The task is to find, among 12 films with (110) faces, a crystal with an electron affinity of 1.69 eV, within 0.10 eV. Candidates are calculated one at a time with LDA in GPAW 26.7.0. For each candidate, the band gap from previous calculations is given in the table below.

```
candidate       crystal structure                     film  band gap (eV)
Sc2InN3(110)               I4/mmm                    4.5 Å          1.091
InAs(110)             zinc blende                    4.3 Å          1.421
AlSb(110)             zinc blende                   19.5 Å          0.588
SiS2(110)                   I-42d                   17.1 Å          2.241
AlAgTe2(110)                I-42d                   13.2 Å          1.387
ZrSnS4(110)                  Imma                   10.2 Å          1.088
GaAs(110)                    Pa-3                   12.2 Å          0.187
In5Sb3As2(110)                  –  11 Å, As at the surface          0.432
CdO(110)              zinc blende                   10.6 Å          0.361
Cu3AgO2(110)                 Cmce                    8.7 Å          0.214
Si4SeO7(110)                    –  12 Å, Se at the surface          2.439
CsRb2Cl3(110)                   –   8 Å, Rb at the surface          4.145
```

As a guide, earlier data on films with (110) faces show that the electron affinity is mostly smaller for those whose band gap is larger. First, CdO(110) is calculated. Its electron affinity is 5.69 eV. With the result too high, the search turns to a larger band gap. CsRb2Cl3(110), with 4.145 eV, gives 1.69 eV. The search ends here, since this crystal meets the target within the tolerance.